Crystals that contain aluminium: selection by band gap

Target: band gap of 0.71 eV, tolerance 0.08 eV, among 8 crystals that contain aluminium. Band gap is computed per candidate, using rSCAN in GPAW. These calculations start from structures relaxed with PBE.

Available beforehand: mean atomic mass for every candidate.

\begin{tabular}{lrr}
\hline
candidate & structure & mean atomic mass (u) \\
\hline
TaAl3 & I4/mmm & 65.47 \\
AlGa6InN8 & P-42m & 42.01 \\
AlP & zinc blende & 28.98 \\
Al3Ga2Sb3As2 & Cm & 73.55 \\
AlCuTe2 & R-3m & 86.43 \\
AlGaBN3 & P3m1 & 24.92 \\
AlGa & R-3m & 48.35 \\
Sc2AlN3 & P-3m1 & 26.49 \\
\hline
\end{tabular}

The choice follows a trend seen before in crystals that contain aluminium. A higher mean atomic mass there mostly means a smaller band gap.

Starting point AlGaBN3, result 3.77 eV.

This is too high, so a crystal with a higher mean atomic mass comes next: Al3Ga2Sb3As2, whose mean atomic mass is 73.55 u. It gives 0.72 eV.

This crystal meets the target within tolerance. The search stops here.